Task for Pt2SnBi (P-6m2): tune the share of Pt replaced by Au until the volume per atom hits 24.540 Å³, within 0.200 Å³. All runs use PBE in the unnamed code. The setup allows runs at 0, 25, 50, 75 and 100 % and at no other settings.

We start at 50 % and get 23.879 Å³. That is too low, and one run does not show which way to go. A second run at 0 % gives 22.278 Å³.

The linear estimate from the last two runs points to 71 %. We run at 75 %, the closest setting we have, and get 24.563 Å³. The value is close enough to 24.540 Å³, so the search closes after three runs.